Goal: a minimum direct gap of 3.75 eV, to within 0.10 eV. The candidates are 11 crystals of space group P2/c. PBE calculations in CP2K are run for one at a time. The geometry was not relaxed here. That step used PBEsol beforehand. The mean atomic mass of each candidate is already known:

\begin{tabular}{lr}
\hline
candidate & mean atomic mass (u) \\
\hline
ZrTiO4 & 33.85 \\
TiSiO4 & 23.32 \\
LuTaO4 & 69.99 \\
MgNb2O6 & 34.01 \\
HfTiO4 & 48.39 \\
ScNbO4 & 33.64 \\
YNbO4 & 40.97 \\
TaAlO4 & 45.32 \\
YScAlN3 & 33.81 \\
ZnWO4 & 52.20 \\
ScTaO4 & 48.32 \\
\hline
\end{tabular}

A rule from earlier results applies to crystals of space group P2/c. Those with a higher mean atomic mass mostly have a larger minimum direct gap. So the mean atomic mass guides the choice.

First up: TaAlO4, with a minimum direct gap of 3.98 eV.

Above target, so the search turns to a lower mean atomic mass. YNbO4 has 40.97 u and gives 3.68 eV.

Close enough. This is the crystal with a result near 3.75 eV, and no more candidates are needed.